### On the choice of share of P replaced by N for a given density of GaP (zinc blende)

Calculations with PET-OMAD-S, performed in UPET, are used to determine the share of P replaced by N at which the density of GaP (zinc blende) equals 5.5 g/cm³ to within 0.1 g/cm³. Within this study, a crystal can be evaluated at 0, 25, 50, 75 and 100 % only.

At 50 %, the initial calculation yields 5.0 g/cm³.

The result lies below the target. To establish which way to proceed, the calculation is repeated at 25 %, with the result 4.5 g/cm³.

A straight line through the last two results reaches the target at about 75 %. The nearest available setting, 75 %, gives 5.5 g/cm³.

The target of 5.5 g/cm³ is thereby met within the tolerance, and the search stops here.